The biaxial strain in the (001) plane giving a band gap of 3.808 eV ± 0.009 eV for HfO2 (rutile) is sought. Runs are made with PBE in FLEUR MaX-R8.1. Runs are possible only at the following settings: 0, +1.2, +2.4 and +3.6 %.

Run 1, at 0 %: 3.946 eV.

Since the first run, at the outermost setting, came out too high, the search is confined to the settings on one side of it. The next run, at +2.4 %, gave 3.811 eV.

This falls within the tolerance, so no further settings were tried.